### Tuning the volume per atom of FeNi2Ir (Pmm2) by pressure

We looked for the pressure at which FeNi2Ir (Pmm2) has a volume per atom of 11.903 Å³, to within 0.030 Å³, using PBE in Quantum ESPRESSO 7.5. Runs were only possible at 0, 3, 6 and 12 GPa.

A first run was made at 0 GPa and gave 12.161 Å³. Because pressure lowers the volume per atom and the last result was too high, the next setting followed directly: 6 GPa. Its run gave 11.846 Å³.

The target was bracketed by 0 GPa and 6 GPa. We ran 3 GPa next, between the two, and obtained 12.001 Å³. No setting met the target. 3 GPa and 6 GPa are neighbours among the available settings and their results bracket 11.903 Å³, but neither was within the tolerance. The closest was 6 GPa, with 11.846 Å³. A straight line between the two results reaches the target at about 4.9 GPa.